Using PBE+D3(BJ) in Quantum ESPRESSO, we look for the pressure that brings the lattice parameter c of Al2O3 (R-3c) to 13.03 Å, with a tolerance of 0.01 Å. The available settings are limited to 0, 1.5, 3 and 6 GPa.

At 0 GPa, the first calculation yields 13.06 Å. Our current value is too high, and pressure usually shortens the lattice parameters. The search therefore moves to 3 GPa, which gives 13.00 Å. From a straight line through the previous two runs, the estimate is about 1.5 GPa. The next run is at 1.5 GPa, as near to it as we can get, giving 13.03 Å. This lies within the tolerance around the target of 13.03 Å, and the search stops after three runs.